Which of 8 films that contain antimony has an electron affinity of 3.833 eV, within 0.030 eV? To find out, the electron affinity is calculated for one candidate at a time with PBEsol in VASP. It should be kept in mind that the geometries come from a prior relaxation with r2SCAN.

Each candidate's band gap is available from earlier calculations, and the table that follows sets these values side by side.

```json
[
  {"candidate": "AlGa2In2Sb5(11-20)", "crystal structure": "R3m", "film": "4.5 Å", "band gap (eV)": 1.109},
  {"candidate": "Al6SbAs3P2(010)", "crystal structure": "Cm", "film": "18.2 Å", "band gap (eV)": 1.267},
  {"candidate": "InSb(110)", "crystal structure": "zinc blende", "film": "7.0 Å", "band gap (eV)": 0.226},
  {"candidate": "Ga2SbAs(11-20)", "crystal structure": "P3m1", "film": "10.6 Å", "band gap (eV)": 0.782},
  {"candidate": "CdSiSbN(11-20)", "crystal structure": "P3m1", "film": "3.9 Å", "band gap (eV)": 1.643},
  {"candidate": "PbSbAsO6(11-20)", "crystal structure": "P312", "film": "5.2 Å", "band gap (eV)": 2.959},
  {"candidate": "In6SbAs2P3(10-10)", "crystal structure": "P31m", "film": "19.5 Å", "band gap (eV)": 0.455},
  {"candidate": "GaSb(10-10)", "crystal structure": "wurtzite", "film": "15.2 Å", "band gap (eV)": 0.394}
]
```

Since earlier results for films that contain antimony show that a larger band gap mostly goes with a smaller electron affinity, the band gap of each candidate serves as a guide in choosing which one to try.

We start with InSb(110), for which the calculation gives 4.414 eV. Since the value lies above the target, we turn to a crystal with a larger band gap, namely Al6SbAs3P2(010) with 1.267 eV, and obtain 3.854 eV. With that, the search is over, since this crystal matches the target within the tolerance after two runs.